**Adjusting the strain along [100] under uniaxial stress to bring Ta10Si3Ge3 (Fmm2) to a target volume per atom**

Ta10Si3Ge3 (Fmm2): which strain along [100] under uniaxial stress gives a volume per atom of 16.50 Å³, to within 0.01 Å³? Calculations with PBE in VASP 6.6.1 should answer this. Possible settings for the runs: 0, +0.8, +1.6 and +2.4 % only.

First run at +1.6 %: 16.56 Å³. 0 % next, because the value is too high and stretching a crystal usually gives it more volume. Result: 16.45 Å³. The last two runs, joined by a straight line, meet the target at roughly +0.73 %. Using +0.8 %, the nearest available, gives 16.50 Å³. That meets the target of 16.50 Å³ within tolerance. No further runs needed.

All runs described above are listed below in the order in which they were made.

```
strain (%),volume per atom (Å³)
1.6,16.56
0,16.45
0.8,16.50
```